Matching a wanted maximum zone-centre phonon frequency without LO shift within a set of crystals that contain molybdenum

The question is which of 11 crystals that contain molybdenum has a maximum zone-centre phonon frequency without LO shift of 891 cm⁻¹, within 10 cm⁻¹. We calculate the maximum zone-centre phonon frequency without LO shift one candidate at a time, with PET-OMat-S in UPET. Each candidate's mean atomic mass is known in advance. Here they are.

```
candidate	structure	mean atomic mass (u)
Zr2Nb2MoC5	R-3m	52.4
HfNb3Mo2C3	P3m1	76.1
TiCo8Mo3	P3m1	67.3
Mo4N3	I4/mmm	60.8
Ti3NbMo4	P4/mmm	77.5
WMoN2	P-3m1	77.0
WMoN3F3	Cm	47.4
MoSi2	I4/mmm	50.7
TaAlW2Mo4	R-3m	119.9
IrMoSi	half-Heusler	105.4
NbW2Mo2	Fmm2	130.5
```

Earlier results for crystals that contain molybdenum show that those with a higher mean atomic mass mostly have a lower maximum zone-centre phonon frequency without LO shift, and this guides the choice.

The first candidate is Ti3NbMo4, and its maximum zone-centre phonon frequency without LO shift comes out as 263 cm⁻¹.

Since the value is too low, we pick a candidate with a lower mean atomic mass. That is WMoN3F3, at 47.4 u, which yields 893 cm⁻¹.

So this is the crystal in question, and no further candidates need to be checked.